At which biaxial strain in the (001) plane would the minimum direct gap of GaIn2Se3 (C2/m) come to 1.066 eV, within 0.030 eV? This was determined by PBEsol+D3 calculations in GPAW. The crystal structures had been relaxed with PBE+D3(BJ) before these calculations. Calculations could be carried out only at -4.5, -3, -1.5 and 0 %.

The first run, at 0 %, gave 1.000 eV. The first run sat at one end of the range of settings and fell short of the target. With settings left on one side only, -1.5 % was chosen next. It gave 1.171 eV. The search ended without a setting that met the tolerance. The target of 1.066 eV lay between the results for the neighbouring settings -1.5 % and 0 %, but neither was close enough. The closer of the two was 0 %, with 1.000 eV. A straight line between the two results reached the target at about -0.6 %.